The share of In replaced by Al needed for a target band gap in In2O3 (R-3c)

This search looks for the share of In replaced by Al at which the band gap of In2O3 (R-3c) hits 1.9 eV to within 0.2 eV, using r2SCAN as implemented in VASP 6.6.1. The atomic positions and cell shapes used here were obtained earlier with LDA. The setup allows runs at 0, 25, 50, 75 and 100 % and at nothing in between.

At 25 % the result is 2.6 eV.

We are above the target and do not yet know which way to move. So the next run is at 50 %, which gives 3.3 eV.

Wrong direction. So we turn around and try 0 %, which gives 2.0 eV.

That meets the target of 1.9 eV within the tolerance, so no further runs are needed.